# Finding the strain along [0001] under uniaxial stress that gives Zn2TeSe (P3m1) a set volume per atom

The volume per atom of Zn2TeSe (P3m1) depends on the strain along [0001] under uniaxial stress. We look for the setting that gives 25.44 Å³, within 0.02 Å³. Each run uses r2SCAN in VASP. Only a fixed set of settings is available: -3.6, -2.4, -1.2 and 0 %.

The search starts at -2.4 %, with a result of 25.30 Å³. Here stretching a crystal usually gives it more volume. Our result is too low, so 0 % is the sensible next step. It yields 25.63 Å³. The linear estimate from the last two runs is about -1.4 %. The nearest setting we can use is -1.2 %. The result is 25.45 Å³. That is close enough to 25.44 Å³, and we stop here after three runs.